## Share of Y replaced by Lu required for a specified density of states near the Fermi level in YCd (CsCl type)

For YCd (CsCl type), the share of Y replaced by Lu is varied until the density of states near the Fermi level equals 0.73 states/eV per atom within 0.01 states/eV per atom. Each run is an r2SCAN calculation in GPAW. Only the settings 0, 33.3, 66.7 and 100 % can be run.

At 66.7 %, the first result is 0.68 states/eV per atom.

The value is too low, and the direction of change is not yet known. A second run at 33.3 % gives 0.73 states/eV per atom. This is within tolerance of the target, and the search ends.